This search looks for the share of Si replaced by Sn at which Si3GeO8 (Pmmm) reaches a formation energy of -1.9889 eV/atom, within 0.0400 eV/atom. I ran the calculations with PBE in VASP. My runs are restricted to a fixed set of settings, namely 0, 33.3, 66.7 and 100 %.

I started at 0 % and obtained -2.3369 eV/atom. Because the first result was too low at the extreme setting, only one side of the range is left to search. I took 33.3 % next and obtained -1.9666 eV/atom. The result lies within the tolerance of the target, so no further runs are needed. The exact target of -1.9889 eV/atom corresponds to roughly 31.3 %, interpolated between the runs.